Finding the biaxial strain in the (110) plane that gives SrF2 (fluorite) the wanted minimum direct gap

We look for the biaxial strain in the (110) plane at which SrF2 (fluorite) has a minimum direct gap of 6.82 eV, within 0.01 eV, and run PBEsol calculations in VASP 6.6.1 to find it. Only -1.5, -0.75, 0, +0.75 and +1.5 % are available as settings for the runs.

We begin with 0 %, which gives 6.95 eV.

Since the value is too high and one point gives no direction, we add a run at +1.5 %, which yields 6.82 eV.

That is close enough to the target of 6.82 eV, and the search ends.